Dependence of the lattice parameter c of H4CN2O (P-42_1m) on pressure

This section determines the pressure at which the lattice parameter c of H4CN2O (P-42_1m) reaches 4.595 Å, within 0.005 Å. The question is answered by calculations with rVV10 in VASP 6.6.1. Results can be obtained at 0, 2, 4 and 6 GPa, and at no other settings.

The starting point is 2 GPa, which gives 4.625 Å.
It is known that pressure usually shortens the lattice parameters. As the value at this stage is too high, the search proceeds to 6 GPa, which gives 4.569 Å.
A linear estimate based on the last two results places the target near 4.1 GPa. The run is therefore made at 4 GPa, the closest available setting, and yields 4.595 Å.
The result is therefore close enough to the target of 4.595 Å, and the search ends after three runs.